Selection from crystals of space group Imm2 by minimum optical phonon frequency

The minimum optical phonon frequency is to be calculated, candidate by candidate, for 11 crystals of space group Imm2 until one matches 103.21 cm⁻¹ within 3.00 cm⁻¹. All runs use PBE in VASP.

Earlier calculations give the volume per atom of each candidate:

| candidate | volume per atom (Å³) |
|---|---|
| GaIn2N3 | 14.54 |
| Al2Ga2InSb5 | 31.30 |
| NaNO2 | 13.98 |
| Nb2AsP | 16.83 |
| ZnCd2S3 | 23.96 |
| GaIn2As3 | 27.58 |
| GaIn2P3 | 24.46 |
| AlGa2P3 | 20.87 |
| Ga4InSb2As3 | 27.37 |
| Al2InAs2P | 24.37 |
| Ga5Sb2As2P | 25.47 |

Among crystals of space group Imm2, previous calculations indicate that those with a larger volume per atom tend to have a lower minimum optical phonon frequency. The search uses this trend. The first candidate is GaIn2As3, with a minimum optical phonon frequency of 50.47 cm⁻¹. To raise the result, the search moves to a smaller volume per atom with AlGa2P3 (20.87 Å³), which gives 101.54 cm⁻¹. No further candidates need to be examined, since this crystal meets the tolerance.